I wanted the strain along [010] under uniaxial stress at which VPb2SbO6 (Pmm2) has a transverse strain of -0.117 %, to within 0.020 %. To find it, I ran SevenNet-0 in SevenNet 0.13.0. I have -1, -0.5, +0.5 and +1 % to choose from when setting up runs, and nothing in between.

I started at -0.5 %, which gives 0.120 %. The result so far is too high. Since a crystal that is stretched in one direction usually shrinks across it, I moved to +1 %, which gives -0.218 %. A straight line through the last two runs reaches the target at about +0.55 %. The nearest setting available is +0.5 %, which gives -0.118 %. That meets the target: +0.5 %, with -0.118 %, after three runs.